Among 11 crystals that contain barium, a crystal with a formation energy of -0.57 eV/atom within 0.10 eV/atom is sought. The candidates are calculated one after another with SevenNet-0 in SevenNet. For each candidate, the volume per atom obtained in earlier calculations is given in the table below.

\begin{tabular}{lr}
\hline
candidate & volume per atom (Å³) \\
\hline
BaGaSn4 (P3m1) & 29.731 \\
BaSr3In4O10 (P1) & 16.559 \\
BaSrHf2O6 (Fm-3m) & 14.525 \\
Ba2TiNbO6 (P4/mmm) & 13.794 \\
Ba4CdHgSn2 (R-3m) & 38.408 \\
Ba2TeO (P3m1) & 41.495 \\
Ba2IrBiO6 (Fm-3m) & 15.879 \\
BaHf2SnO6 (Pmm2) & 14.764 \\
BaSr2Zr3O9 (P-3m1) & 15.005 \\
BaPIO2 (Cmcm) & 23.599 \\
Ba4MgCdSn2 (R-3m) & 39.042 \\
\hline
\end{tabular}

Earlier results for crystals that contain barium show that those with a larger volume per atom mostly have a higher formation energy. This trend was used to guide the choice of candidates.

Calculation of BaHf2SnO6 as the first candidate yields -2.99 eV/atom. This result is too low, so a crystal with a larger volume per atom is taken next: Ba4MgCdSn2, with a volume per atom of 39.042 Å³. It gives -0.49 eV/atom. This crystal is therefore the one that was sought, and the search was concluded after two runs.